Objective: find the biaxial strain in the (001) plane at which the maximum zone-centre phonon frequency without LO shift of TiO2 (rutile) reaches 741.0 cm⁻¹, within 3.0 cm⁻¹. Method: MACE-MPA-0 calculations in MACE. The accessible settings are limited to 0, +0.75, +1.5 and +2.25 %.

The search starts at +0.75 %, which gives 746.5 cm⁻¹.
With the value too high and no direction yet known, the next setting is +2.25 %. Result: 719.5 cm⁻¹.
Results at +0.75 % and +2.25 % bracket the target. The next run is at +1.5 %, which lies between them, and gives 732.7 cm⁻¹.
The results for the adjacent settings +0.75 % and +1.5 % enclose 741.0 cm⁻¹, yet each lies outside the tolerance. The closest result belongs to +0.75 % and amounts to 746.5 cm⁻¹. Joining the two results by a straight line gives an estimate of about +1.05 % for the target.